# Finding the thickness of a film with (11-20) faces that gives NbWCN (P3m1) its target work function

At which thickness of a film with (11-20) faces does the work function of NbWCN (P3m1) hit 4.385 eV, within 0.006 eV? We find out by running PBEsol calculations in the unnamed plane-wave code. Keep in mind that the calculations can only be done at 4.4, 5.8, 7.3 and 8.7 Å.

At 4.4 Å, the first result is 4.189 eV. Run one was already at the end of the range, and the value was too low. That leaves one direction to go, so the next run used 5.8 Å. Result: 4.353 eV. The step helped but did not reach the target, so the next run goes further, to 8.7 Å. It comes out at 4.402 eV. The runs at 5.8 Å and 8.7 Å fall on either side of the target. A run at 7.3 Å, between the two, gives 4.386 eV. That result is within the tolerance, which wraps up the search after four runs.

To keep things easy to follow, all runs so far are collected below in the order they were done.

```
thickness (Å)  work function (eV)
4.4                         4.189
5.8                         4.353
8.7                         4.402
7.3                         4.386
```